## A worked search: formation energy across crystals that contain rhenium

Here we search among crystals. There are 11 crystals that contain rhenium to choose from. We want a formation energy of −0.127 eV/atom (within 0.030 eV/atom). Each calculation uses Quantum ESPRESSO 7.5 with rev-vdW-DF2 and covers one candidate.

The table below lists the mean atomic mass of each candidate. These values are already known.

| candidate | structure | mean atomic mass (u) |
|---|---|---|
| ReW2MoS8 | P-6m2 | 75.5 |
| ReTe2 | P6_3/mmc | 147.1 |
| ReMo3S8 | Imm2 | 60.9 |
| Re4Te2SeS5 | P3m1 | 103.3 |
| TaReTe4 | P-6m2 | 146.3 |
| PtReS4 | P2/m | 84.9 |
| ReMoP2I2 | Pmc2_1 | 99.7 |
| ReWS4 | C2/m | 83.0 |
| ReMo3Se8 | Imm2 | 92.2 |
| ReMo3Te8 | Imm2 | 124.6 |
| Re2W2Te7Se | Pm | 142.7 |

For crystals that contain rhenium, past results show a trend. When the mean atomic mass is higher, the formation energy is mostly higher as well. We let this guide the search.

1. We start with Re2W2Te7Se. The result is −0.034 eV/atom.
2. Above the target, so the next candidate should have a lower mean atomic mass. ReMo3Te8, at 124.6 u, gives −0.108 eV/atom.

This crystal is the one we were looking for.